Tuning the volume per atom of Si3Ge3N8 (R3) by strain along [0001] under uniaxial stress

Search for the strain along [0001] under uniaxial stress that brings the volume per atom of Si3Ge3N8 (R3) to 10.28 Å³, within 0.01 Å³, using PBEsol calculations in VASP 6.6.1. Calculations are limited to the settings -3.6, -2.4, -1.2 and 0 %.

Began at 0 % and got 10.43 Å³. As the value is too high and stretching a crystal usually gives it more volume, the search moves to -1.2 %. This gives 10.35 Å³. From a linear estimate the target lies at about -2.3 %. The run at -2.4 %, as near as is available, gives 10.28 Å³. That meets the target of 10.28 Å³ within tolerance. No further runs needed.